The question is which biaxial strain in its plane brings the maximum zone-centre phonon frequency without LO shift of TiSnSe4 (single layer) to 264.8 cm⁻¹ within 1.0 cm⁻¹. It is answered by runs with PBEsol in the unnamed plane-wave code. The available settings are limited to -1.5, -0.75, 0, +0.75 and +1.5 %.

The search starts at 0 %. The result is 270.2 cm⁻¹.

The result lies above the target. The direction is not yet known from a single run. A second run at -1.5 % gives 279.4 cm⁻¹.

Joined by a straight line, the last two runs reach the target at about +0.88 %. So the next run is at +0.75 %, the nearest setting available. It gives 265.4 cm⁻¹.

The result is close enough to the target. No further runs are needed.